**Finding a crystal with a given electron affinity among films with (001) faces**

In this example we search 9 films with (001) faces for an electron affinity of 2.5 eV, allowing 0.1 eV, and we calculate the electron affinity of one candidate at a time with PBEsol in SIESTA 5.4.2.

The following table summarises the band gap for all candidates, as obtained in earlier calculations.

```
candidate        crystal structure    film  band gap (eV)
AgP2(001)                   P2_1/c  14.2 Å           0.21
LaScO3(001)                   Pnma  11.3 Å           3.62
Al2Ga2SiO8(001)               C2/m  14.9 Å           1.66
AlGaO3(001)                   C2/m  11.1 Å           1.85
NaTaO3(001)                   Pnma   5.5 Å           3.46
SiGeO4(001)                   P2_1  14.1 Å           2.89
NaF(001)                 rock salt  11.6 Å           6.07
YNbO4(001)                    P2/c  10.5 Å           3.42
BeInN(001)                    Cmce   5.0 Å           0.81
```

Among films with (001) faces, a larger band gap has mostly gone together with a smaller electron affinity in earlier results. We use this trend to decide which candidate to try next. The first candidate is Al2Ga2SiO8(001), and the calculation gives an electron affinity of 5.0 eV. This is too high, so a crystal with a larger band gap is chosen next: LaScO3(001), with a band gap of 3.62 eV. It gives 1.9 eV. If we draw a straight line through the last two results, the target falls at a band gap of roughly 3.24 eV. The closest remaining candidate is YNbO4(001), at 3.42 eV, which yields 3.7 eV. Since the result is too high, NaTaO3(001) comes next. Its band gap of 3.46 eV is larger. The calculation gives 2.5 eV. That falls within the tolerance, so the search ends here with this crystal after four runs.